## Which of the crystals that contain antimony has the shear modulus we want

Which of these 15 crystals that contain antimony has a shear modulus of 27.44 GPa, within 0.90 GPa? We'll check them one by one, using vdW-DF-cx in SIESTA 5.4.2. Here is what earlier calculations give for the volume per atom of each candidate.

```
candidate     structure  volume per atom (Å³)
Ga4SbN3           P-43m                 15.54
LiMgSb     half-Heusler                 21.98
In2SbP            P-4m2                 30.65
Li2BiSbO6            R3                 12.26
RbCdSb           P4/nmm                 33.69
AlGa2Sb3          I-4m2                 29.70
Sb2S3              R-3m                 24.06
Rh2Sb      antifluorite                 18.31
GaTlSb2           P-4m2                 33.61
AlTlSb2           P-4m2                 33.60
AlHgSbSe            R3m                 29.53
AlCdSbSe            R3m                 29.20
Al3SbAs2           P3m1                 25.57
Sb2Te3             R-3m                 32.74
Sb2Se3             R-3m                 27.23
```

Here is a useful trend. Among crystals that contain antimony, when the volume per atom is larger, the shear modulus is mostly lower. Earlier results show this. We follow it. Start with AlCdSbSe. It comes out at 21.05 GPa. Too low. So next we want a smaller volume per atom. That's Sb2S3, at 24.06 Å³. It gives 27.21 GPa. That is within the tolerance of the target. So we have found it, after two runs.